## A search among crystals of space group P2/m for a chosen minimum direct gap

Among 12 crystals of space group P2/m, a crystal with a minimum direct gap of 1.718 eV, within 0.070 eV, was sought. Candidates were calculated one after another with r2SCAN in GPAW 26.7.0.

For each candidate, the volume per atom from earlier calculations is collected in the table below.

```
candidate   volume per atom (Å³)
ScAl2InN4                   10.1
Si3Ge                       20.8
Cu7AuO4                     13.5
InCdS2Cl                    24.1
Sc2AlIn3N6                  11.5
SiGe3O8                      9.0
YSc2InN4                    12.5
GaCdS2Cl                    23.1
ScCdS2Cl                    23.2
SnPb5Se6                    29.0
Cu7AgO4                     13.5
AlCdS2Cl                    22.8
```

For crystals of space group P2/m, a larger volume per atom had mostly coincided with a smaller minimum direct gap in earlier results, so candidates were selected with this in mind.

The first candidate was Si3Ge, whose minimum direct gap came out as 0.831 eV. This was too low, so a crystal with a smaller volume per atom was tried next: Cu7AgO4, with a volume per atom of 13.5 Å³. It gave 0.745 eV. Against the rule of thumb, the result for Cu7AgO4 lay further from the target than before. The volume per atom therefore did not account for everything, and the search proceeded. To bring the value up, the search moved to a smaller volume per atom: SiGe3O8, with 9.0 Å³, gave 3.019 eV. The last two results, joined by a straight line, pointed to a volume per atom of about 11.6 Å³. The nearest remaining candidate, Sc2AlIn3N6 with 11.5 Å³, gave 1.726 eV. With this result the crystal being looked for had been found, after four runs.